The aim is to find the biaxial strain in the (010) plane at which the mean nearest-neighbour distance of HfTa2Si6 (C222) comes to 2.6233 Å, within 0.0020 Å, using PBE calculations in CP2K. The accessible settings are limited to 0, +0.8, +1.6 and +2.4 %, and no intermediate values can be run.

The first run, at 0 %, gives 2.6028 Å. At this stage the value is too low. Given that stretching a crystal usually moves its atoms apart, +1.6 % is the setting to try next, and it gives 2.6239 Å. Here the result falls within the tolerance, which concludes the search. For exactly 2.6233 Å, interpolation between runs gives about +1.555 %.